### Films that contain lithium: which one has the wanted ionisation energy

This search covers 9 films that contain lithium. The goal is an ionisation energy of 7.3 eV, within 0.2 eV. Each candidate is calculated in turn with r2SCAN+D3(BJ) in the unnamed code.

Previously calculated values of the band gap are shown below. Each row is one candidate.

```
candidate,crystal structure,film,band gap (eV)
LiSbO3(11-20),R-3,10.4 Å,2.83
LiZnP(110),half-Heusler,10.2 Å,1.39
Li9Bi2Sb(001),Immm,14.0 Å,1.17
Li2SnF6(10-10),P-31m,8.7 Å,6.54
LiNbO3(10-11),R-3,17.3 Å,4.15
Li5NCl2(11-20),R-3m,3.6 Å,1.41
Li2VO2F(110),C2/m,7.9 Å,0.65
LiTaO3(11-20),R3c,10.3 Å,4.02
LiCuS(11-20),P6_3/mmc,7.8 Å,2.55
```

For films that contain lithium, earlier data link band gap and ionisation energy. A larger band gap mostly comes with a higher ionisation energy. The search follows this link. Candidate one is LiZnP(110). Its calculated ionisation energy is 4.2 eV. The result is below the target. The next candidate should have a larger band gap. That is LiTaO3(11-20), at 4.02 eV, which gives 7.3 eV. The search is complete after two runs. This crystal meets the target.